Adjusting strain along [001] under uniaxial stress to reach a set density of states near the Fermi level for LaPdRuSn2 (I-4m2)

Calculations with PBE in GPAW are used to find the strain along [001] under uniaxial stress at which the density of states near the Fermi level of LaPdRuSn2 (I-4m2) equals 0.70 states/eV per atom to within 0.01 states/eV per atom. Runs can only be made at the following settings: -1.6, -0.8, 0, +0.8 and +1.6 %.

Starting at 0 %, the result is 0.74 states/eV per atom. This is too high, and the direction is not yet known. A second run at +1.6 % gives 0.67 states/eV per atom. Fitting a straight line to the last two results puts the target near +0.91 %. A run at +0.8 %, the nearest available setting, yields 0.70 states/eV per atom. That meets the target of 0.70 states/eV per atom within the set tolerance, so no further runs are needed.